At which pressure does Zr2Nb3N5 (R-3m) have a mean nearest-neighbour distance of 2.220 Å, within 0.001 Å? To be answered by PET-MAD-S 1.6 calculations in UPET 0.3.1. Runs are available only at 0, 1.5, 3 and 4.5 GPa.

At 0 GPa: 2.234 Å. Because pressure usually brings the atoms closer together, a value that is too high calls for a step toward 3 GPa. Run at 3 GPa: 2.225 Å. Estimate by straight line: 4.7 GPa. Next run at 4.5 GPa: 2.220 Å. The result is close enough to 2.220 Å. Search ends.

The runs so far are listed below in chronological order.

```
pressure (GPa),mean nearest-neighbour distance (Å)
0,2.234
3,2.225
4.5,2.220
```